This entry records a search for the biaxial strain in the (001) plane at which Sr2ZrSnO6 (I4/m) attains a band gap of 6.01 eV to within 0.02 eV, using HSE06@PBE in GPAW. The geometries are taken from an earlier relaxation carried out with r2SCAN. Calculations for this entry are available only at -0.75, 0, +0.75 and +1.5 %.

The search begins at 0 %, where the result is 6.05 eV. Since the result is too high and one run cannot indicate the direction, +0.75 % is tried next, with the result 5.95 eV. The search ends without a setting inside the tolerance. The target of 6.01 eV lies between the results for 0 % and +0.75 %, which are neighbours among the available settings, but both miss it. The closest is 0 %, with 6.05 eV. Interpolating linearly between them places the target at roughly +0.30 %.